Share of I replaced by H and the Young's modulus of KI (rock salt)

For KI (rock salt), which share of I replaced by H gives a Young's modulus of 27 GPa, within 1 GPa? Each run is a PBEsol calculation in VASP 6.6.1. The set of possible settings is fixed. It consists of 0, 25, 50, 75 and 100 %.

The first run is at 50 %. It gives 18 GPa.

Too low. A single run cannot tell which way to go. The next run is at 25 %: 17 GPa.

Reverse the direction. The run at 75 % gives 20 GPa.

Not far enough yet. Continuing in the same direction, the run at 100 % gives 27 GPa.

This lies within the tolerance. The search ends.